It is asked at which strain along [1-100] under uniaxial stress the density of AlCuO2 (R-3m) reaches 5.20 g/cm³, within 0.01 g/cm³. The question is answered by calculations with PET-OMAD-S+D3(BJ) in UPET 0.3.1. The settings open to calculation are restricted to 0, +1, +2 and +3 %.

The first run, at 0 %, gives 5.24 g/cm³.

The value obtained so far is too high. Since stretching a crystal usually lowers its density, the next run is made at +2 %, which gives 5.17 g/cm³.

From a straight line through the two most recent results, the target is expected at about +1.1 %. At +1 %, the closest setting available, 5.20 g/cm³ is obtained.

This value lies within the tolerance of the target, so the search is concluded after three runs.